# Al6GaSbAs6 (R3m): reaching a target density by varying the biaxial strain in the (0001) plane

Which biaxial strain in the (0001) plane gives Al6GaSbAs6 (R3m) a density of 4.058 g/cm³? A result within 0.004 g/cm³ counts as a hit. Runs are made with PET-OMat-S+D3(BJ) in UPET. Only a fixed set of settings is available. These are -1.5, -1, -0.5 and 0 %.

A first run at 0 % gives 4.030 g/cm³.

The last result was too low. The next step follows from the fact that stretching a crystal usually lowers its density. We therefore try −0.5 %. The run gives 4.060 g/cm³.

The value lies within the tolerance. We stop after two runs.